Selecting from crystals of three elements by density

To find a crystal among 13 crystals of three elements with a density of 4.257 g/cm³, within 0.300 g/cm³, the candidates were calculated one by one with MACE-MPA-0, using MACE. The table below gives the mean atomic mass of every candidate, which was known beforehand.

```
candidate         mean atomic mass (u)
NiCu3Ir4 (P2)                   127.28
Cd2AsCl (P3m1)                   83.80
SiAs2O7 (P6_3/m)                 28.99
In3As2N (Cmc2_1)                 84.72
MgZnSe2 (R-3m)                   61.91
Al4Cu2W3 (C222)                  87.39
ScHO2 (Pnma)                     19.49
ZrGeO3 (Pnma)                    42.37
TaNbAs4 (Cm)                     95.59
La4Se3N2 (Pnnm)                  91.17
Sc2CdO4 (R3m)                    38.05
Ni3PtSi4 (Amm2)                  60.44
LiTeH (Pmc2_1)                   45.18
```

Earlier results for crystals of three elements showed that those with a higher mean atomic mass mostly had a higher density, and this guided the choice of candidates.

First, La4Se3N2 was calculated, with a result of 5.732 g/cm³.

Since the result was too high, the next candidate was chosen with a lower mean atomic mass. This was Cd2AsCl (83.80 u), which gave 4.362 g/cm³.

This crystal therefore matched the target of 4.257 g/cm³, and the search was complete after two runs.